Target: an electron affinity of 3.05 eV for MgTe (wurtzite), to within 0.01 eV, by varying the thickness of a film with (10-10) faces. Calculations were done with HSE06@PBE in GPAW 26.7.0. Relaxation of the structures had been done with r2SCAN ahead of these runs. Only 4, 7.9, 11.9 and 15.8 Å can be used as settings for the runs.

Starting at 4 Å, we obtain 2.65 eV.

Starting from an extreme setting gave a value below the target. That leaves only the settings on one side, and 7.9 Å comes next, at 3.00 eV.

Since the last step did not go far enough, we went on to 15.8 Å. It gives 3.05 eV.

That is within the tolerance of the target, so the search stops here.